Which of 10 crystals of three elements has a band gap of 4.847 eV, within 0.100 eV? The band gap is calculated for one candidate at a time with HSE06@PBE in GPAW 26.7.0. Structures had previously been relaxed with r2SCAN. Each candidate's mean atomic mass, known in advance, is given below.

| candidate | structure | mean atomic mass (u) |
|---|---|---|
| Ca3AsBr3 | Pm-3m | 62.12 |
| Si3SnO8 | P2 | 27.58 |
| Al5InSb6 | Pm | 81.69 |
| Li2W2O7 | P-1 | 44.87 |
| Si3Ge3N8 | P-6 | 29.59 |
| RbAgCl2 | P-3m1 | 66.06 |
| ZnIn2S4 | I-42m | 60.47 |
| K2SnCl6 | Fm-3m | 45.51 |
| Zn3Al2N4 | C2/c | 34.01 |
| NaNbO3 | R3c | 32.78 |

Among crystals of three elements, a higher mean atomic mass has mostly gone with a smaller band gap in earlier results. The choice of candidates follows this rule.

The first calculation, of Si3SnO8, yields 5.840 eV.

Too high, so the search turns to a higher mean atomic mass, choosing K2SnCl6 (45.51 u), which gives 3.780 eV.

From the last two results, a linear estimate gives a mean atomic mass of about 36.22 u. The closest candidate left is Zn3Al2N4 (34.01 u), which gives 2.460 eV.

With Zn3Al2N4 the result moved away from the target, so mean atomic mass is an imperfect guide. Since the value is too low, Si3Ge3N8 follows, with its lower mean atomic mass of 29.59 u. The result is 4.791 eV.

This meets the target of 4.847 eV within the tolerance, so the crystal is the one looked for.